# Looking for the biaxial strain in the (0001) plane that gives Al4Se3S (P3m1) the wanted minimum direct gap

We want the minimum direct gap of Al4Se3S (P3m1) at 2.371 eV, within 0.003 eV, and need the biaxial strain in the (0001) plane that gets us there. Method: PBE+D3(BJ), program: GPAW. The available settings are limited to -1.5, -1, -0.5 and 0 %, and the answer must be sought among these.

We started at -1.5 % and got 2.378 eV.

Since the first run already used an extreme setting and its value was too high, the search can only move one way. -1 % is next and gives 2.371 eV.

Close enough to 2.371 eV, so we're done.